### Control of the lattice parameter c of Ti2AlAuO6 (P4/mmm) by way of the pressure

The task is to determine the pressure that brings the lattice parameter c of Ti2AlAuO6 (P4/mmm) to 7.4664 Å ± 0.0050 Å, by calculations with r2SCAN in VASP. Calculations are available only at 0, 3, 6, 9 and 12 GPa.

The search begins at 0 GPa, which gives 7.5776 Å.

The current result is too high, and pressure usually shortens the lattice parameters. This points to 3 GPa as the next setting. The run there gives 7.5465 Å.

The last two runs, joined by a straight line, meet the target near 10.7 GPa. Of the available settings, 12 GPa is closest. It gives 7.4681 Å.

The target was 7.4664 Å. This result is within the tolerance, so no further run is needed.

The following table summarises each run in turn, from first to last.

\begin{tabular}{lr}
\hline
pressure (GPa) & c (Å) \\
\hline
0 & 7.5776 \\
3 & 7.5465 \\
12 & 7.4681 \\
\hline
\end{tabular}